Calculations with rigid-ion Morse in LAMMPS 22 Jul 2025 are used to find the biaxial strain in the (0001) plane at which MgZn4O5 (P3m1) has a volume per atom of 11.64 Å³, within 0.01 Å³. The available settings are limited to -1, -0.5, 0, +0.5 and +1 %.

A first run is made at 0 % and gives 11.71 Å³.

The value obtained so far is too high. Since stretching a crystal usually gives it more volume, −0.5 % was run next, and 11.68 Å³ was obtained.

By linear estimate, the target should be reached at about −1.17 %. The next run is therefore made at −1 %, which gives 11.63 Å³.

This is within the tolerance, and the search ends after three runs.